## Mean nearest-neighbour distance of TaWSe2S2 (P3m1) as a function of biaxial strain in the (0001) plane

Calculations with rVV10 in the unnamed code are used to find the biaxial strain in the (0001) plane at which TaWSe2S2 (P3m1) attains a mean nearest-neighbour distance of 2.5089 Å, to within 0.0010 Å. Runs can be carried out at -1.5, -0.75, 0, +0.75 and +1.5 %, and at no other setting.

The first run, at 0 %, gives 2.5145 Å. Physical reasoning fixes the next step. The present value is too high, and stretching a crystal usually moves its atoms apart, so the search continues with −0.75 %, giving 2.5091 Å. With the result inside the tolerance, the search is complete after two runs.